Target: minimum direct gap of Se (P3_121) equal to 1.072 eV (tolerance 0.010 eV). Varied: biaxial strain in the (0001) plane. Method: HSE06, VASP 6.6.1. Crystal structures were relaxed with PBE+D3(BJ) before these calculations. The permitted settings are -0.75, 0, +0.75 and +1.5 %. No other values can be requested.

At 0 %, the first calculation yields 1.151 eV.

Since the result exceeds the target and one run cannot show the trend, -0.75 % is tried next. Result: 1.068 eV.

The result matches 1.072 eV within the tolerance. The search ends after two runs.